# Search among crystals that contain chromium for a given bulk modulus

The question is which of 10 crystals that contain chromium has a bulk modulus of 259.6 GPa, within 8.0 GPa. I calculate the bulk modulus with PET-OMat-S in UPET, one candidate at a time.

The table below lists the formation energy of each candidate from earlier calculations.

```
candidate          formation energy (eV/atom)
Cr2Ga (I4/mmm)                        −0.0289
CrAu7 (Fm-3m)                          0.0241
Ti2CrSiC4 (P3m1)                       0.0027
TaNb2Cr3C6 (P-6)                       0.1323
CrSn2 (P6_222)                         0.3708
TiCrMo2B4 (Amm2)                      −0.6334
VCr2N3 (P-3m1)                        −0.6395
Cr3Fe3Ge2 (P-6m2)                      0.0151
TaCrAl10 (P312)                       −0.1286
CrW2MoN4 (Cm)                         −0.3968
```

Earlier results for crystals that contain chromium show that those with a higher formation energy mostly have a lower bulk modulus. This relation guides the choice among the candidates.

I began with CrAu7. Its bulk modulus comes out as 85.0 GPa. Since the result is below the target, I picked a crystal with a lower formation energy: TiCrMo2B4, at −0.6334 eV/atom. It gives 259.1 GPa. This is the crystal I was looking for, so the search ends here.